This memo describes a search for the pressure at which NbIrRu2O8 (Imm2) has a volume per atom of 10.649 Å³, within 0.020 Å³. Each run is a calculation with PBEsol in the unnamed code. Only the settings 0, 2.5, 5 and 10 GPa can be used for the calculations.

We start at 0 GPa, which gives 10.761 Å³.
The value so far is too high. Since pressure lowers the volume per atom, the next run moves to 2.5 GPa, which gives 10.658 Å³.
That is within the accepted range of the target, so the search finishes here.